**Tuning the density of AlGa5As4P2 (R3) by pressure**

The task is to locate the pressure for which the density of AlGa5As4P2 (R3) equals 4.859 g/cm³, with a tolerance of 0.020 g/cm³. All runs use PET-OMAD-S+D3(BJ) in UPET 0.3.1. Calculations are available only at 0, 2, 4 and 6 GPa, so the question can be answered only for these settings.

The search begins at 0 GPa, where the result is 4.816 g/cm³.

Given that pressure raises the density, and that the present value is too low, the setting 2 GPa follows. Its result is 4.938 g/cm³. The target 4.859 g/cm³ falls between the results for 0 GPa and 2 GPa, which are adjacent settings. Both miss the tolerance. Closest: 0 GPa, at 4.816 g/cm³. A straight line between the two results crosses the target near 0.7 GPa.